**Matching a wanted minimum direct gap within a set of crystals of two elements**

The task is to find a crystal with a minimum direct gap of 2.221 eV, within 0.100 eV. There are 11 crystals of two elements to choose from. We calculate them one by one with mTASK in VASP. The crystal structures were relaxed beforehand with HSE06.

The table gives the known mean atomic mass of each candidate.

| candidate | structure | mean atomic mass (u) |
|---|---|---|
| MgF2 | rutile | 20.77 |
| GaN | zinc blende | 41.87 |
| Mg2C3 | Pnnm | 16.93 |
| In2O3 | R-3c | 55.53 |
| ZnO | wurtzite | 40.69 |
| SiSn | P-3m1 | 73.40 |
| GeTe | R3m | 100.11 |
| Zn3P2 | P4_2/nmc | 51.62 |
| WO3 | P6/mmm | 57.96 |
| SiSn | P6_3mc | 73.40 |
| YN | rock salt | 51.46 |

Earlier results for crystals of two elements show a pattern. Those with a higher mean atomic mass mostly have a smaller minimum direct gap. We use this to choose the next candidate. First we calculate SiSn (P6_3mc). Its minimum direct gap is 1.162 eV. The value is below the target. Next comes WO3, whose mean atomic mass is lower at 57.96 u. The result is 2.175 eV. This crystal meets the target of 2.221 eV. The search ends after two runs.